In this protocol the elastic constant C33 of 14 crystals of three elements is calculated one crystal after the other with SevenNet-0 in SevenNet until one of them reaches 159.84 GPa within 20.00 GPa. Earlier calculations provide the volume per atom for every candidate, and these values are collected in the table below.

```
candidate           volume per atom (Å³)
RePbF6 (R-3m)                      14.64
NiPdSn2 (P-3m1)                    19.26
NiAu2Sn3 (R-3c)                    21.67
ZnAlPb (P4mm)                      22.95
KAlTe2 (P3m1)                      39.68
HfRhSi (P-62m)                     15.90
MoTeO6 (P4/mmm)                    14.07
MgCoO3 (R-3)                        9.68
Zr6Ga2Pt (P-62m)                   20.95
HfTi2N3 (I4/mmm)                   10.44
MnFe3Ni12 (P4/mmm)                 11.10
Zr2AlC (P6_3/mmc)                  17.59
ZnCd2O3 (P-6m2)                    14.77
Ni3IrSi2 (P-3m1)                   11.71
```

Earlier results for crystals of three elements show that those with a larger volume per atom mostly have a lower elastic constant C33, and this guides the choice of the next candidate.

The first candidate is NiAu2Sn3, for which the elastic constant C33 comes out as 123.93 GPa.

Because the last result is too low, we move to Zr6Ga2Pt, whose volume per atom of 20.95 Å³ is smaller. The calculation yields 110.64 GPa.

With Zr6Ga2Pt the value moved in the wrong direction, so the volume per atom alone does not decide the result. Nevertheless, the search is continued. Because the last result is too low, we move to Zr2AlC, whose volume per atom of 17.59 Å³ is smaller. The calculation yields 198.17 GPa.

By a straight line through the last two results, the target lies near a volume per atom of 19.06 Å³. NiPdSn2 comes closest among the rest (19.26 Å³) and gives 158.30 GPa.

That agrees with the target of 159.84 GPa closely enough, so this is the crystal in question, and the search stops.